Target effective hole mass within crystals that contain hafnium

Using MS2 in GPAW, candidates from 9 crystals that contain hafnium are calculated one after another until one has an effective hole mass of 0.7 mₑ, within 0.1 mₑ. Candidates and their band gap, known from earlier calculations:

```json
[
  {"candidate": "HfSnO3 (cubic perovskite)", "band gap (eV)": 1.7},
  {"candidate": "CaHfN2 (P4/nmm)", "band gap (eV)": 1.9},
  {"candidate": "HfMnIrGe (F-43m)", "band gap (eV)": 0.4},
  {"candidate": "HfPbN2 (P4/nmm)", "band gap (eV)": 0.6},
  {"candidate": "HfPdGe (half-Heusler)", "band gap (eV)": 0.6},
  {"candidate": "HfO2 (fluorite)", "band gap (eV)": 4.0},
  {"candidate": "HfSnO4 (P-4m2)", "band gap (eV)": 2.2},
  {"candidate": "HfPbO3 (cubic perovskite)", "band gap (eV)": 2.4},
  {"candidate": "HfRhAs (half-Heusler)", "band gap (eV)": 0.5}
]
```

Earlier results show a pattern for crystals that contain hafnium. Those with a larger band gap mostly also have a larger effective hole mass, which guides the next pick.

Calculated first, HfMnIrGe has an effective hole mass of 0.3 mₑ. Too low. Next comes HfSnO3, with a larger band gap of 1.7 eV, giving 0.4 mₑ. To bring the value up, HfPbO3 follows, whose band gap of 2.4 eV is larger. Result: 0.5 mₑ. A straight line through the last two results puts the target at a band gap of about 3.8 eV. Of those left, HfO2 comes nearest (4.0 eV) and gives 0.7 mₑ. This is the crystal that was sought, and the search ends.